## Setting the maximum zone-centre phonon frequency without LO shift of CsKCl2 (R-3m) through the pressure

This section describes how I searched for the pressure at which the maximum zone-centre phonon frequency without LO shift of CsKCl2 (R-3m) equals 161.48 cm⁻¹ within 3.00 cm⁻¹, with calculations at the PBEsol level in VASP 6.6.1. Only 0, 2, 4 and 6 GPa can be used as settings.

At 0 GPa, the first calculation yields 142.15 cm⁻¹. The value from the first run, taken at an end of the range, was too low. The settings left to try all lie on the same side of it. Of these, 4 GPa is next, with a result of 181.22 cm⁻¹. A linear estimate from the last two points gives about 2.0 GPa, so I chose the nearest available setting, 2 GPa. This yields 162.86 cm⁻¹. This is within the tolerance of the target, so I stopped the search here.